### Finding the strain along [110] under uniaxial stress at which YN (rock salt) reaches a chosen density

Calculations with LDA in CP2K 2026.2 are used to find out which strain along [110] under uniaxial stress brings the density of YN (rock salt) to 6.29 g/cm³, to within 0.01 g/cm³. No settings other than -4.5, -3, -1.5 and 0 % can be used in the calculations.

A first run is made at 0 %, and it gives 6.12 g/cm³.

The current result is too low. From physics it is known that stretching a crystal usually lowers its density. Following this, the next run used -3 % and gave 6.23 g/cm³.

Following a straight line through the last two points, the target should be reached at about -4.6 %. At -4.5 %, the closest setting available, the result is 6.29 g/cm³.

This is within the tolerance of the target, so the search ends here.